Runs with PBEsol in VASP 6.6.1 are used to find the share of P replaced by As at which LiZnP (half-Heusler) reaches a shear modulus of 46.08 GPa. A deviation of up to 0.60 GPa is accepted. We can run at 0, 25, 50, 75 and 100 %. No other settings are possible.

A run at 0 % comes first. It gives 55.10 GPa.

The first run sat at the edge of the available settings. Its value came out too high. All remaining candidates lie on one side, and 50 % is next. It yields 49.13 GPa.

Drawing a straight line through the last two results gives about 76 %. The nearest setting we can use is 75 %. There the value is 46.49 GPa.

This falls within the tolerance of the target value, 46.08 GPa. The search ends after three runs.